The aim is to find, among 13 crystals that contain hafnium, one with a maximum zone-centre phonon frequency without LO shift of 526.0 cm⁻¹ within 20.0 cm⁻¹. Candidates are calculated one after the other with PET-OMat-S in UPET. For each candidate, the volume per atom from earlier calculations is given in the table.

| candidate | structure | volume per atom (Å³) |
|---|---|---|
| Hf3Ni4Si | Pm | 15.0 |
| HfNb2Si6 | C222 | 15.2 |
| HfMo2Si2 | I4/mmm | 16.4 |
| Hf4Mo2BN | P-3m1 | 16.1 |
| HfSi4Ge5 | Cm | 23.5 |
| HfTiTa2O8 | Cmm2 | 12.0 |
| HfW5N6 | P-6m2 | 10.5 |
| HfCuSn | P-62m | 18.7 |
| ZrHf2MoN4 | P3m1 | 11.8 |
| Hf6TaB7 | C2/m | 13.8 |
| Hf2TiNb2N5 | R3m | 11.0 |
| HfWTe8 | P422 | 30.3 |
| Hf2Ti3B2C3 | Cm | 11.8 |

Among crystals that contain hafnium, a larger volume per atom has mostly gone with a lower maximum zone-centre phonon frequency without LO shift in earlier results, and the search uses this as a guide.

1. The search begins with HfWTe8. Its maximum zone-centre phonon frequency without LO shift is 171.3 cm⁻¹.
2. This is too low, so a crystal with a smaller volume per atom is next: HfCuSn, with a volume per atom of 18.7 Å³. It gives 211.4 cm⁻¹.
3. This lies below the target. With its smaller volume per atom of 11.0 Å³, Hf2TiNb2N5 is calculated next and gives 540.8 cm⁻¹.

The crystal matches the target value 526.0 cm⁻¹ within the tolerance, which ends the search.